# Tuning the birefringence of Mg2ZnO3 (P-3m1) by strain along [0001] under uniaxial stress

To find the strain along [0001] under uniaxial stress giving Mg2ZnO3 (P-3m1) a birefringence of -0.027 (tolerance 0.001), a series of r2SCAN calculations was run in the unnamed code. Permitted settings for the runs: -1.5, -1, -0.5 and 0 %.

Run 1 at 0 % gives -0.019. Because the first run was made at an end setting and gave a value above the target, the search can continue on one side only. The next run uses −1 % and gives -0.024. A straight line through the last two points meets the target at about −1.60 %, so the next run is at −1.5 %, the nearest available setting. It gives -0.027. This meets the target of -0.027 within the tolerance, and the search stops here.